**Finding the biaxial strain in the (001) plane that gives ZrNb2Pb3O9 (P4/mmm) the wanted mean nearest-neighbour distance**

Goal: find the biaxial strain in the (001) plane at which ZrNb2Pb3O9 (P4/mmm) has a mean nearest-neighbour distance of 2.192 Å, give or take 0.002 Å. Method: PBEsol in VASP 6.6.1. The settings we could run are -2, -1, 0, +1 and +2 %. Nothing in between was computed.

At +2 % the result is 2.206 Å. The value so far is too high. Since stretching a crystal usually moves its atoms apart, the next run goes to +1 %, which gives 2.199 Å.

Drawing a straight line through the last two results puts the target near 0.0 %. I ran the nearest setting, 0 %, and got 2.192 Å. Good enough. The search ends here, after three runs in total.